## Which biaxial strain in the (0001) plane brings the density of Si3Ge3N8 (P-6) to a set value

For Si3Ge3N8 (P-6), the density is to be brought to 4.334 g/cm³, within 0.010 g/cm³, by choosing the biaxial strain in the (0001) plane. Calculations with PBEsol in GPAW 26.7.0 at different settings settle the question. Here the available settings are -3, -2, -1 and 0 %, and results exist for no others.

A first calculation at -2 % yields 4.405 g/cm³.

The result up to now is too high. It is known that stretching a crystal usually lowers its density, so the setting should be changed in that sense, and we therefore try -1 %, obtaining 4.338 g/cm³.

The result agrees with 4.334 g/cm³ to within the tolerance, and no further runs are needed.